Calculations with r2SCAN+rVV10 in the unnamed code were used to find the biaxial strain in the (100) plane at which Ta2O5 (Cmmm) has a minimum direct gap of 3.177 eV, within 0.010 eV. The answer has to be looked for among 0, +1.2, +2.4 and +3.6 %, since runs are possible at these settings only.

A value of 3.324 eV was obtained from the first run, at 0 %. Since the first run already used an extreme setting and its value came out too high, the search could only continue in one direction. The next run was made at +1.2 %, which gave 3.254 eV. From a straight line through the last two runs, the target is expected at about +2.5 %. The closest available setting is +2.4 %, and it gave 3.175 eV. With this result the target of 3.177 eV is reached within the tolerance, and the search was ended after three runs.